This search looks among 13 crystals of space group P3m1 that contain carbon for one whose formation energy equals 0.487 eV/atom, within 0.060 eV/atom. Candidates are calculated one after the other with PBE in CP2K.

The table below lists the volume per atom of each candidate, taken from earlier calculations.

| candidate | volume per atom (Å³) |
|---|---|
| Si3Pb4C | 28.5 |
| WMoSiC | 12.6 |
| HfTaCN | 11.7 |
| Si5Pb3C4 | 17.9 |
| V2WCN2 | 9.3 |
| MoSiC2 | 11.7 |
| Si5Sn3C4 | 16.7 |
| TiTaWC3 | 10.5 |
| V7GeSnC7 | 12.7 |
| Si3Sn4C | 25.4 |
| Hf2VCN2 | 10.9 |
| Si2Ge5C | 20.1 |
| GePb2C | 26.5 |

For crystals of space group P3m1 that contain carbon, earlier results indicate that the formation energy is mostly higher where the volume per atom is larger. The search uses this to decide which candidate to try. The search begins with Si3Pb4C, which gives 0.758 eV/atom. The last result exceeds the target, so GePb2C is calculated next, with a smaller volume per atom of 26.5 Å³. It gives 1.013 eV/atom. With GePb2C, the result moved away from the target instead of toward it. The volume per atom is a useful guide but not a complete one, and the search continues. To bring the value down, the next candidate should have a smaller volume per atom. The choice is Si2Ge5C, at 20.1 Å³, which gives 0.307 eV/atom. The last result falls short of the target, so Si3Sn4C is calculated next, with a larger volume per atom of 25.4 Å³. It gives 0.481 eV/atom. That meets the target of 0.487 eV/atom within the tolerance, and the search stops after four runs.